We search 12 crystals of space group P-43m for one whose volume per atom equals 35.404 Å³ within 0.800 Å³. Each candidate in turn gets a calculation with r2SCAN+rVV10 in VASP 6.6.1.

The table below lists the mean atomic mass of each candidate, which is already known:

| candidate | mean atomic mass (u) |
|---|---|
| Zn4SeS3 | 54.58 |
| MgCd3Se4 | 84.68 |
| Y4MgP4O | 51.98 |
| Cd4SeS3 | 78.10 |
| Au4BrN | 146.97 |
| Hg4SeS3 | 122.19 |
| HfBr4 | 99.62 |
| SnBr4 | 87.67 |
| H4BrN | 16.32 |
| Mg3BeTe4 | 74.04 |
| GaIn3P4 | 67.26 |
| Ti4Ni3PtGe4 | 71.10 |

The choice follows a trend from earlier results for crystals of space group P-43m: those with a higher mean atomic mass mostly have a larger volume per atom.

1. The first candidate, MgCd3Se4, gives 27.846 Å³.
2. The value falls short, so the search moves to a higher mean atomic mass. HfBr4, at 99.62 u, returns 36.210 Å³.
3. Joining the last two results by a straight line, we expect the target at a mean atomic mass of about 98.18 u. SnBr4, at 87.67 u, lies nearest and gives 35.451 Å³.

With this result, the search has found the crystal it needs.